**The mean nearest-neighbour distance of MgZnO2 (R3m) as we varied the pressure**

The question was at which pressure the mean nearest-neighbour distance of MgZnO2 (R3m) would reach 1.9360 Å, within 0.0020 Å, and we answered it with PBEsol calculations in VASP 6.6.1. Only the settings 0, 2, 4, 6 and 8 GPa are admissible for the calculations.

Our first try was at 2 GPa, which came out at 1.9626 Å. Since pressure usually brings the atoms closer together, and our value was too high, we went to 4 GPa next. It came out at 1.9537 Å.

We drew a straight line through the last two points, which hit the target near 8.0 GPa. We ran at 8 GPa, the closest setting we had, and got 1.9373 Å. This result was close enough to the target of 1.9360 Å, and the search ended after three runs.